# A wanted mean nearest-neighbour distance for BN (P6_3/mmc), reached by changing the pressure

The mean nearest-neighbour distance of BN (P6_3/mmc) should reach 1.440 Å within 0.001 Å. The pressure is varied to find the point. Method: r2SCAN+rVV10, program: VASP. Calculations can be done for 0, 2, 4 and 8 GPa and for no other settings.

The first run is at 2 GPa. It gives 1.442 Å. The result is too high. From physics, pressure usually brings the atoms closer together. That points to 4 GPa as the next setting. 4 GPa gives 1.440 Å. Done. 4 GPa, with 1.440 Å. Total: two runs.